Which strain along [110] under uniaxial stress gives HfO2 (P4_2/nmc) the volume per atom we want

What strain along [110] under uniaxial stress puts the volume per atom of HfO2 (P4_2/nmc) at 11.20 Å³? Within 0.01 Å³ is good enough. We try settings one by one with PET-OMat-S in UPET. The choices are -1.6, -0.8, 0, +0.8 and +1.6 %. Those are the only settings we can run.

First run: -1.6 %. Result: 11.15 Å³.

The last value was too low. We know stretching a crystal usually gives it more volume. That tells us the side to search. 0 % is next, and it gives 11.25 Å³.

A linear estimate from the last two runs says about -0.80 %. Closest available is -0.8 %. It gives 11.20 Å³.

That is within the tolerance. We stop here.